A density of 4.76 g/cm³, to within 0.20 g/cm³, is wanted from among 8 crystals with the zinc-blende structure that contain sulfur. The density is worked out in the unnamed plane-wave code with r2SCAN, one crystal at a time. The table lists the mean atomic mass of each candidate, which is already known.

\begin{tabular}{lr}
\hline
candidate & mean atomic mass (u) \\
\hline
HgS & 116 \\
CdS & 72 \\
MgS & 28 \\
WS & 108 \\
PbS & 120 \\
BaS & 85 \\
BeS & 21 \\
ZnS & 49 \\
\hline
\end{tabular}

Earlier results suggest a rule for crystals with the zinc-blende structure that contain sulfur. Those with a higher mean atomic mass mostly show a higher density, and the next candidate is picked accordingly.

1. For BeS, the first candidate, the density is 2.36 g/cm³.
2. Since the value is too low, CdS is chosen for its higher mean atomic mass of 72 u. Its result is 4.73 g/cm³.

The crystal matches the target of 4.76 g/cm³, so no further crystals need checking.